Calculations with PBEsol in FLEUR MaX-R8.1 were used to establish at which biaxial strain in the (001) plane the band gap of GeO2 (rutile) comes to 1.68 eV, with a tolerance of 0.02 eV. Only the settings -1.2, 0, +1.2 and +2.4 % can be used for the runs.

Starting at 0 % gave 1.56 eV. The value falls short of the target, and with a single point the direction of change is unknown. A second calculation at +2.4 % gave 1.38 eV. Joining the last two results by a straight line puts the target at roughly -1.6 %. At -1.2 %, the nearest available setting, the result was 1.68 eV. The required value of 1.68 eV is reproduced within the tolerance. No further settings were tried.